Here we ask which of 10 crystals that contain zirconium comes within 0.100 eV/atom of a formation energy of -1.310 eV/atom. Calculations with PBEsol in VASP are run for one candidate after another.

We already know the mean atomic mass of all candidates, as the following table shows.

```
candidate   structure  mean atomic mass (u)
ZrTi3        P6_3/mmc                 58.71
CsZr2BiO6      P4/mmm                 62.03
Zr2Hf2CN3       P-6m2                 74.18
KLaZrTiO6         I-4                 41.31
Zr7WN8          P-3m1                 58.40
LaZrAl8          C2/m                 44.60
ZrHfNbAlO8        I-4                 43.13
ZrTa2          I4/mmm                151.04
Zr3Nb2N5         R-3m                 52.95
ZrTiCo2As2      P-4m2                 67.80
```

Earlier results for crystals that contain zirconium show that those with a higher mean atomic mass mostly have a higher formation energy as well. We use this to guide the choice among the candidates.

1. The first candidate is Zr3Nb2N5, and its formation energy comes out at -1.664 eV/atom.
2. That is too low, so next we take a crystal with a higher mean atomic mass: CsZr2BiO6, whose mean atomic mass is 62.03 u. It gives -2.585 eV/atom.
3. With CsZr2BiO6 we ended up further from the target, contrary to the rule of thumb. Clearly mean atomic mass does not decide everything, and we continue. We are too low, which points to a crystal with a higher mean atomic mass. With 74.18 u, Zr2Hf2CN3 fits, and it gives -1.334 eV/atom.

This is the crystal that meets the target, found after three runs.